Runs with HSE06 in VASP 6.6.1 search for the strain along [001] under uniaxial stress that brings the band gap of HfSeS (P2_1/m) to 1.20 eV, within 0.01 eV. All crystals were relaxed with PBE+D3(BJ) first. At -1.6, -0.8, 0, +0.8 and +1.6 % a run is possible, and at no other setting.

At -1.6 %, the first result is 1.14 eV.

Already at an end of the range, the first run gave a value that is too low. That leaves settings on one side only. Next is -0.8 %, which gives 1.20 eV. This lies within the tolerance. Done in two runs.